Among 11 crystals of space group C2/m, which one reaches a formation energy of -0.249 eV/atom, within 0.050 eV/atom? Candidates are calculated one by one with PBEsol in VASP.

For each candidate, the mean nearest-neighbour distance is available from earlier calculations:

| candidate | mean nearest-neighbour distance (Å) |
|---|---|
| CaHfNi4Si4 | 2.3769 |
| Sc4AlGaN6 | 2.1361 |
| Al3NiPtRu | 2.5469 |
| Zr3Ti2N5 | 2.1605 |
| Ge8Se5S3 | 2.7179 |
| ZnPb2O3 | 2.1012 |
| In2BiSbTe4 | 3.1256 |
| Cs2CuAuO2 | 2.2456 |
| In3Cu5O4 | 1.9776 |
| K2Ag4S3 | 2.6485 |
| Al6Co5Pd | 2.4485 |

Going by earlier results for crystals of space group C2/m, those with a larger mean nearest-neighbour distance mostly have a higher formation energy. This guides which one to try.

I began with Zr3Ti2N5 and got a formation energy of -1.912 eV/atom. Too low. Moving to a larger mean nearest-neighbour distance, the next candidate is In2BiSbTe4 at 3.1256 Å, giving -0.202 eV/atom. This crystal matches -0.249 eV/atom within tolerance, which ends the search.